### Screening of crystals that contain aluminium by volume per atom

Among 14 crystals that contain aluminium, one with a volume per atom of 12.81 Å³, within 0.60 Å³, was sought. Each candidate was calculated in turn with SevenNet-l3i5 in SevenNet. Each candidate's mean atomic mass, known beforehand, is given in the table below.

| candidate | mean atomic mass (u) |
|---|---|
| TiAl2Ag (P3m1) | 52.4 |
| TiTaAl5Co (P4/mmm) | 52.8 |
| AlGaAg2Se4 (Aem2) | 78.5 |
| Al4As3P (Amm2) | 45.5 |
| AlB3N4 (P3m1) | 14.4 |
| ScAlCu2O4 (P-3m1) | 32.9 |
| AlGaIn3As5 (Cm) | 81.6 |
| Mg2ZnAl2Si3N8 (Pm) | 22.8 |
| Al2CdGeO6 (R3) | 33.5 |
| AlCo2Ag2Sb (P3m1) | 80.4 |
| SmAl3Co2 (P6/mmm) | 58.2 |
| LaYAl6 (P-6m2) | 48.7 |
| Sc3AlCd2O8 (R-3m) | 36.8 |
| Al4Ni3Pt (P4/mmm) | 59.9 |

For crystals that contain aluminium, a higher mean atomic mass had mostly gone with a larger volume per atom in earlier results, and this was used to decide which candidate to try.

Al2CdGeO6 came first and gave a volume per atom of 10.02 Å³. This was too low, so a crystal with a higher mean atomic mass came next: Al4As3P, whose mean atomic mass was 45.5 u. It gave 22.72 Å³. Drawing a straight line through the last two results gave a mean atomic mass of about 36.1 u. Sc3AlCd2O8, at 36.8 u, was closest among those left and gave 12.74 Å³. The search closed with Sc3AlCd2O8, whose value of 12.74 Å³ met the target of 12.81 Å³.